The question is what biaxial strain in the (001) plane brings the density of states near the Fermi level of SrRuO3 (I4/mcm) to 0.540 states/eV per atom, give or take 0.004 states/eV per atom. It is settled by PBEsol calculations in the unnamed code. Runs are possible only at -0.8, 0, +0.8 and +1.6 %.

The first run, at 0 %, gives 0.551 states/eV per atom. The value is above the target. With only one run the direction is unclear, so +1.6 % is tried next, giving 0.681 states/eV per atom. That moved away from the target, so the search turns back to -0.8 %. It gives 0.542 states/eV per atom. That meets the target of 0.540 states/eV per atom within the tolerance, so no further runs are needed.